To find which of 13 point defects in crystals that contain niobium has a change in volume per atom of 0.94 % within 0.20 %, candidates are calculated one at a time with rev-vdW-DF2 in VASP 6.6.1. The table below lists the distance to the site's neighbours of every candidate, taken from earlier calculations.

```
candidate  crystal structure                                                             defect  mean distance to neighbours (Å)
NbS2                     R3m                                                             25% Sb                             2.68
NbMo3Se8               P-6m2                                          S-doped, cell of 36 atoms                             2.42
NbW3Se8                 Pmm2                                                            6.25% P                             2.43
NbW3SeS7                P3m1                                          I-doped, cell of 48 atoms                             2.81
NbBr4                   C2/m                                                           4.17% Te                             2.71
Nb2W2SeS7               P3m1                                                           4.76% Sb                             2.95
NbW3Se6S2               P3m1                                         Te-doped, cell of 36 atoms                             2.72
NbW2MoS8                Pmm2                                         Ta-doped, cell of 24 atoms                             2.45
NbWTe2S2               P-6m2                                         Fe-doped, cell of 24 atoms                             2.62
NbWMo2S8                Pmm2                                         Bi-doped, cell of 24 atoms                             3.00
TiNb2C3                P-3m1                                                            16.7% N                             2.23
NbMoSe3S                P3m1                                         In-doped, cell of 36 atoms                             2.77
NbWTeSe3                P3m1  P-doped, −1% biaxial strain in the (0001) plane, cell of 24 atoms                             2.40
```

The choice is guided by a trend seen in earlier results for point defects in crystals that contain niobium: those with a larger distance to the site's neighbours mostly show a larger change in volume per atom.

First, Nb2W2SeS7 with 4.76% Sb is calculated. Its change in volume per atom is 1.54 %.

To bring the value down, a crystal with a smaller distance to the site's neighbours is chosen: I-doped NbW3SeS7, at 2.81 Å. It gives 1.01 %.

With this result the target is met, and the search among the crystals is complete.